WMoSeS3 (P3m1): solving for the biaxial strain in the (0001) plane at a wanted volume per atom

The aim is the biaxial strain in the (0001) plane at which WMoSeS3 (P3m1) has a volume per atom of 17.452 Å³ (tolerance 0.050 Å³). Runs were done with GFN1-xTB in tblite. The setting can only take the values -1, 0, +1 and +2 %.

At 0 % the result is 17.731 Å³. The value so far is too high. Since stretching a crystal usually gives it more volume, the next setting to try is −1 %, which gives 17.430 Å³. This meets the target within the tolerance. Total: two runs.